Calculations with PET-MAD-S 1.6 in UPET were used to find the strain along [001] under uniaxial stress that brings the uniaxial stress of BaCl2 (fluorite) to 0.65 GPa within 0.06 GPa. Within this data set, the setting takes the values -1.5, -0.75, +0.75 and +1.5 % only.

A first run was made at -1.5 %. It gives -0.62 GPa. The value obtained so far is too low, and more stretching needs more tensile stress. The search therefore moved to -0.75 %, where the result is -0.30 GPa.

The last two results, connected by a straight line, meet the target at about +1.48 %. At +1.5 %, the closest available setting, the result is 0.63 GPa. The result agrees with the target of 0.65 GPa within the tolerance, so no further runs were made.